Finding the biaxial strain in the (100) plane at which HfSi (Pnma) reaches a target density

Which biaxial strain in the (100) plane gives HfSi (Pnma) a density of 10.305 g/cm³, within 0.030 g/cm³? Runs with PBEsol in GPAW 26.7.0 are carried out until this is settled. The setup permits calculations at -1.2, 0, +1.2 and +2.4 %, and no other values can be chosen.

A first calculation is made at 0 %. The result is 10.223 g/cm³. The value obtained so far is too low. Since stretching a crystal usually lowers its density, the next run uses −1.2 %, which gives 10.365 g/cm³. The search ends without a setting that meets the tolerance. Between the neighbouring settings −1.2 % and 0 % the result passes the target of 10.305 g/cm³, yet both results lie outside the tolerance. The best available is −1.2 %, which gives 10.365 g/cm³, and a straight-line estimate puts the target at about −0.7 %.